Target: a lattice parameter a of 3.710 Å for ZnSn3O4 (R3m), within 0.004 Å. Variable: pressure. Method: rev-vdW-DF2 in VASP. For this search, runs are limited to 0, 0.5, 1 and 2 GPa.

At 0 GPa, the first calculation yields 3.740 Å. 0.5 GPa is chosen next because the value so far is too high and pressure usually shortens the lattice parameters. It gives 3.731 Å.

By a linear estimate through the last two points, the target lies at about 1.67 GPa. The next run uses 2 GPa and yields 3.702 Å. The target lies between the results at 0.5 GPa and 2 GPa, so the next run is at 1 GPa, between them. It gives 3.721 Å. Neither 1 GPa nor 2 GPa reaches the tolerance, although the target of 3.710 Å lies between their results and the two settings are neighbours. The search therefore ends without a match. Closest: 2 GPa, with 3.702 Å. By linear interpolation, the target would be reached at about 1.58 GPa.